A crystal with a shear modulus of 109.66 GPa, within 3.00 GPa, was searched for among 11 crystals that contain aluminium. To this end, the shear modulus was computed with MACE, using MACE-MPA-0, for one candidate at a time. Values of the formation energy are available from earlier calculations for all candidates and are collected in the following table.

```
candidate,formation energy (eV/atom)
Ti4AlGa3 (Pmmm),-0.4650
Al2Ga2SnO8 (C2/m),-2.3947
Al3In3AsP5 (P3m1),-0.3774
AlGa3Sb3As (R3m),-0.1958
AlB2PN2 (I-4m2),-0.6249
TaAlO4 (Cmmm),-3.0560
YAl2Ga5O12 (R3),-2.4449
TiAl2Mo (Pmmm),-0.3215
HfVAlC (P3m1),-0.5428
NbAl5C6 (C2/m),0.2579
AlBN2 (P3m1),-0.9748
```

Among crystals that contain aluminium, a higher formation energy has been found in earlier results to go mostly with a lower shear modulus, and the selection was guided accordingly.

1. The search was started with TiAl2Mo, giving 50.91 GPa.
2. Since the value fell short of the target, YAl2Ga5O12, with a lower formation energy of -2.4449 eV/atom, was calculated next, yielding 81.24 GPa.
3. The result lay below the target. Accordingly, a candidate with a lower formation energy was selected, namely TaAlO4 (-3.0560 eV/atom), which gave 111.23 GPa.

This crystal is therefore the one that was sought, and the search was ended.